Screening crystals that contain lanthanum for a target longitudinal speed of sound

This search looked for a crystal among 10 crystals that contain lanthanum whose longitudinal speed of sound was 4.3 km/s to within 0.1 km/s. Each candidate was calculated separately with PBEsol in Quantum ESPRESSO. Values of volume per atom for each candidate, taken from earlier calculations, were as follows.

```
candidate	volume per atom (Å³)
La2ScAlO6 (Cm)	15.06
LaAl3Pd2 (P6/mmm)	18.20
La2Se3 (P-3m1)	28.87
LaOF (R-3m)	15.58
LaSi (Pnma)	24.78
RbLaS2 (R-3m)	29.73
LaCu2Si2 (Fmmm)	16.52
Ba2LaNbO6 (C2/m)	15.91
LaAlGe (I4_1md)	22.81
LaGe (Pnma)	25.92
```

For crystals that contain lanthanum, earlier results indicated that longitudinal speed of sound mostly fell as volume per atom rose, with a larger volume per atom giving a lower longitudinal speed of sound. Candidates were chosen accordingly.

The search began with Ba2LaNbO6, whose longitudinal speed of sound came out as 5.4 km/s.

To bring the value down toward the target, LaSi was taken next for its larger volume per atom of 24.78 Å³. The result was 4.8 km/s.

The value was too high. The search moved to a larger volume per atom with La2Se3 (28.87 Å³), which gave 3.5 km/s.

A straight line through the last two results gave about 26.35 Å³ for the volume per atom at the target. The candidate left closest to this was LaGe, at 25.92 Å³, and it gave 4.3 km/s.

The tolerance was met with this crystal, and the search ended.